Band gap screening across crystals that contain hafnium

Which of these 12 crystals that contain hafnium reaches a band gap of 2.116 eV, to within 0.200 eV? Candidates were calculated one by one, LDA in VASP. The table lists the formation energy for each candidate, from previous calculations.

| candidate | formation energy (eV/atom) |
|---|---|
| HfNbCN (P3m1) | -1.32 |
| ZrHfCo4Si2Ge2 (Amm2) | -0.73 |
| HfMoCO (P3m1) | -1.21 |
| CaHfO3 (Pnma) | -3.83 |
| Ba2HfTiO6 (P4mm) | -3.70 |
| SrHfO3 (cubic perovskite) | -3.77 |
| Hf3Si3N8 (P-6) | -1.47 |
| HfWB2 (Amm2) | -0.73 |
| ZrHfTeSO2 (P2_1) | -2.51 |
| HfO2 (Pca2_1) | -4.00 |
| Hf2TeSO2 (P2_1) | -2.51 |
| ZrHfPb2O6 (Pmm2) | -2.87 |

In crystals that contain hafnium, the formation energy and band gap have mostly moved in opposite directions in earlier results: a higher formation energy, a smaller band gap. That is used to pick the next candidate. ZrHfTeSO2 first: 1.594 eV. Below target, so the next candidate has a lower formation energy: ZrHfPb2O6 at -2.87 eV/atom. It gives 2.119 eV. This crystal meets the target within the tolerance. Total: two runs.